This search looks for the pressure that brings the lattice parameter a of SiO2 (P3_221) to 4.9330 Å within 0.0080 Å. All runs use BKS in LAMMPS 22 Jul 2025. Runs are possible at 0, 1.5, 3 and 4.5 GPa only, so the answer has to be one of these settings.

A first run is made at 3 GPa and gives 4.8118 Å. The value so far is too low. Since pressure usually shortens the lattice parameters, the next setting is 1.5 GPa, which gives 4.8672 Å. Drawing a straight line through the last two results puts the target at about −0.3 GPa. Of the available settings, 0 GPa is nearest, and it gives 4.9297 Å. This is within the tolerance, and the search ends after three runs.